## Solving for share of Ta replaced by Nb: the volume per atom of TaB (rock salt)

Which share of Ta replaced by Nb yields a volume per atom of 11.917 Å³ (within 0.005 Å³) for TaB (rock salt)? We answer with PBEsol calculations in VASP. Runs are possible at 0, 25, 50, 75 and 100 %, and at no other setting.

The first run, at 25 %, gives 11.897 Å³. Since the value is too low and the direction unknown, we add a run at 50 %. It returns 11.919 Å³. The result meets the target 11.917 Å³ within the tolerance, and we stop here after two runs. Interpolation between the runs puts exactly 11.917 Å³ at about 47.7 %.